Which of 11 crystals of three elements has a minimum direct gap of 1.294 eV, within 0.050 eV? The minimum direct gap is calculated for one candidate at a time with rSCAN in GPAW. Before these calculations, the crystal structures had been relaxed with rev-vdW-DF2.

As a guide, the mean atomic mass of each candidate, already known, is listed in the following table.

\begin{tabular}{lr}
\hline
candidate & mean atomic mass (u) \\
\hline
CdPtCl6 (R-3m) & 65 \\
W3MoS8 (P-6m2) & 75 \\
HgSnS2 (R3m) & 96 \\
CdPbS2 (P3m1) & 96 \\
MoTeSe (P-3m1) & 101 \\
WMoS4 (P-6m2) & 68 \\
In2Ge2O5 (P-3m1) & 51 \\
B6PN5 (R32) & 14 \\
Mo2Te3S (P3m1) & 101 \\
Ge3I4Br2 (P-3m1) & 98 \\
Y2Ge2Te5 (P-3m1) & 107 \\
\hline
\end{tabular}

A guide for the search comes from earlier results for crystals of three elements. Within this group, a higher mean atomic mass mostly goes with a smaller minimum direct gap.

We start with Ge3I4Br2. Its minimum direct gap comes out as 1.477 eV. The value is too high. We move to a higher mean atomic mass and take Y2Ge2Te5 (107 u), which gives 0.986 eV. The value is too low. We move to a lower mean atomic mass and take MoTeSe (101 u), which gives 1.282 eV. With this the search is complete. This crystal meets the target of 1.294 eV within the tolerance.